### Which pressure puts the volume per atom of Nb2WC3 (P-3m1) where we want it

The question is at which pressure the volume per atom of Nb2WC3 (P-3m1) reaches 10.92 Å³, within 0.02 Å³. I answered it with CHGNet 0.3.0 calculations in the chgnet package. You can't pick an arbitrary value here. Runs are possible only at 0, 2.5, 5, 7.5 and 10 GPa.

The first run, at 0 GPa, gives 11.11 Å³.

The value so far is too high. Since pressure lowers the volume per atom, the next setting to try is 5 GPa, and that gives 10.93 Å³.

That meets the target within the tolerance, and the search ends here.